Finding a crystal with a given band gap among crystals of space group R3

We have 13 crystals of space group R3. We want one with a band gap of 1.90 eV, give or take 0.10 eV. Each candidate is calculated separately with r2SCAN in GPAW 26.7.0.

We start from what earlier calculations give us. That is the formation energy of every candidate, listed below.

```
candidate	formation energy (eV/atom)
Cd2Ge2N3Cl3	-0.2939
Zr3Ge3N8	-0.7730
Zn3SeS2	-0.9453
Zr6CN3	-1.3893
Ni4Sb3S5	-0.3225
AlGa2InS6	-0.8192
ScGaIn2O6	-2.3652
MgCdWGeO6	-1.9751
Co3PtSi4	-0.3828
Pd4Se3S5	-0.2659
Na2TaNbS6	-1.1342
Si4GeSn3	0.3117
Co6NiPdSi8	-0.4107
```

Among crystals of space group R3, earlier results link the two properties. A higher formation energy mostly comes with a smaller band gap. That guides the next choice.

Take Co3PtSi4 first. It gives 0.00 eV.

The result is too low, so the next formation energy should be lower. Zr6CN3 has -1.3893 eV/atom. It gives 0.00 eV.

The value is below the target. Next comes a crystal with a lower formation energy: ScGaIn2O6, at -2.3652 eV/atom. Its result is 3.08 eV.

A linear estimate from the last two points says the formation energy should be about -1.9913 eV/atom. The closest remaining candidate is MgCdWGeO6, with -1.9751 eV/atom. Its result is 1.88 eV.

That result falls inside the tolerance. The search ends here with this crystal, after four runs.